Target: volume per atom of ZrCdO3 (R3c) equal to 13.44 Å³, within 0.01 Å³. The strain along [1-100] under uniaxial stress needed is found from MACE-MPA-0 calculations in MACE. Runs are possible only at the following settings: -3, -1.5, 0, +1.5 and +3 %.

A first run at 0 % gives 13.52 Å³. Because stretching a crystal usually gives it more volume, and the value obtained so far is too high, the search was moved to -1.5 %. This run gave 13.47 Å³. The linear estimate is about -2.4 %. Nearest setting: -3 %. Result: 13.42 Å³. The search ends without a match. -3 % and -1.5 % are adjacent settings whose results bracket the target of 13.44 Å³, yet both fall outside the tolerance. -3 % comes closest, at 13.42 Å³. Linear interpolation between them gives about -2.4 % for the target.